# Pressure and the mean nearest-neighbour distance of NaF (rock salt)

The pressure is sought at which the mean nearest-neighbour distance of NaF (rock salt) comes to 2.2804 Å, to within 0.0040 Å. Runs use PBEsol with Quantum ESPRESSO. Calculations are available only at 0, 1.5, 3, 4.5 and 6 GPa.

The first run, at 0 GPa, gives 2.3228 Å.

The value so far is too high. Since pressure usually brings the atoms closer together, the next run uses 3 GPa, which gives 2.2812 Å.

This value is close enough to 2.2804 Å, so no further runs are needed. Total: two runs.